# Search over strain along [0001] under uniaxial stress for a chosen uniaxial stress of Sc2AlGaO6 (P-6m2)

For Sc2AlGaO6 (P-6m2) we search for the strain along [0001] under uniaxial stress that gives a uniaxial stress of 1.295 GPa within 0.300 GPa. Each run is a SevenNet-l3i5 calculation in SevenNet. The setup allows runs at -1.6, -0.8, +0.8 and +1.6 % and at nothing in between.

A first calculation at +1.6 % yields 2.904 GPa. Our last value was too high, and since more stretching needs more tensile stress, we know where to look next. The run at +0.8 % gives 1.443 GPa. That meets the target of 1.295 GPa within the tolerance, so no further runs are needed.